We want the pressure at which Si3Ge4Sn2C (P3m1) has a volume per atom of 21.278 Å³, to within 0.100 Å³. To find it we run PBE in CP2K 2026.2 at several settings. Only 0, 2, 4 and 8 GPa are available as settings for a run.

A first calculation at 8 GPa yields 20.340 Å³.

The value so far is too low. Since pressure lowers the volume per atom, the next setting to try is 2 GPa, which gives 21.887 Å³.

The linear estimate from the two latest results is about 4.4 GPa. At 4 GPa, the nearest available setting, the result is 21.306 Å³.

This is close enough to the target of 21.278 Å³, and the search stops after three runs.